At what biaxial strain in its plane does the minimum direct gap of BiSbTe2Se (single layer) come to 0.93 eV, within 0.01 eV? To find out, calculations were run with PBE in VASP 6.6.1. Calculations are available only at the settings -3, -1.5, 0, +1.5 and +3 %.

The initial run is made at 0 % and gives 1.05 eV. The value is above the target, and one result alone does not indicate the direction to go. A second run at −1.5 % gives 1.11 eV. A straight line fitted to the previous two runs crosses the target at about +3.0 %. The next calculation uses the closest available setting, +3 %, and yields 0.93 eV. Since this value is within the tolerance of the target value, no further runs are needed.